The aim is to find the shear strain between [010] and [100] at which the mean nearest-neighbour distance of B4PN3 (Cm) equals 1.6315 Å to within 0.0004 Å. Calculations were performed with MACE-MPA-0 in MACE. Calculations are available only at 0, +1.2, +2.4 and +3.6 %.

At 0 %, the first calculation yields 1.6341 Å.

A value that is too high at the very end of the range leaves only the settings on one side to be tried, and the search accordingly moved to +2.4 %, where the result was 1.6286 Å.

A linear estimate based on the last two runs gives about +1.1 %. Of the available settings, +1.2 % is closest. It yields 1.6313 Å.

The result agrees with the target of 1.6315 Å within the tolerance, so no further runs were made.